### Rb2PdCl6 (Fm-3m): tuning the minimum direct gap through the thickness of a film with (111) faces

The task is to find the thickness of a film with (111) faces that brings the minimum direct gap of Rb2PdCl6 (Fm-3m) to 1.67 eV, within 0.02 eV. Each run is a calculation with SCAN in VASP. A prior relaxation with PBEsol provided the crystal structures. Runs are possible at 5.7, 11.4, 17.1 and 22.7 Å, and at no other setting.

The first run, at 5.7 Å, gives 1.87 eV. The value from the first run is too high. That run used the outermost setting, so nothing lies further in that direction. We therefore turn to 11.4 Å, and obtain 1.68 eV. This is within the tolerance. No further run is needed.